Lattice parameter a of FeNiPt2 (P4/mmm) as a function of pressure

Calculations with PBE, carried out in VASP 6.6.1, are used to find the pressure that brings the lattice parameter a of FeNiPt2 (P4/mmm) to 3.8404 Å, within 0.0010 Å. Calculations are available only at the following settings: 0, 1.5, 3 and 4.5 GPa.

The search begins at 0 GPa, with a result of 3.8639 Å. Given that pressure usually shortens the lattice parameters, and that the present result is too high, the search continues with 3 GPa. The value there is 3.8479 Å.

Drawing a straight line through the two latest results puts the target near 4.4 GPa. At 4.5 GPa, the nearest setting, the result is 3.8403 Å. The search is complete after three runs, since the result lies within the tolerance.